I go through 10 single layers one by one, calculating the in-plane Young's modulus with PET-MAD-S 1.6+D3(BJ) in UPET 0.3.1, until one is within 1.0 N/m of 63.0 N/m. The mean nearest-neighbour distance of every candidate is known from earlier calculations. I list them here.

```
candidate,mean nearest-neighbour distance (Å)
SnS2,2.5722
ZrHfSnS6,2.5562
ScAsTeSe2,2.7419
ZrSn2S6,2.5738
SiSn3Se4S4,2.4978
ZrHf2S6,2.5459
SnBrN,2.3149
HfSeS,2.5840
SnSeS,2.6237
BiClO,2.5586
```

My choice follows earlier results for single layers, in which a larger mean nearest-neighbour distance mostly came with a lower in-plane Young's modulus.

I begin with ZrHf2S6 and get 72.4 N/m. The result is too high. Next is HfSeS, with a mean nearest-neighbour distance of 2.5840 Å, which is larger. It gives 69.9 N/m. Too high. I switch to a larger mean nearest-neighbour distance, choosing SnSeS at 2.6237 Å: 62.8 N/m. This is the crystal I was looking for, and the search ends after three runs.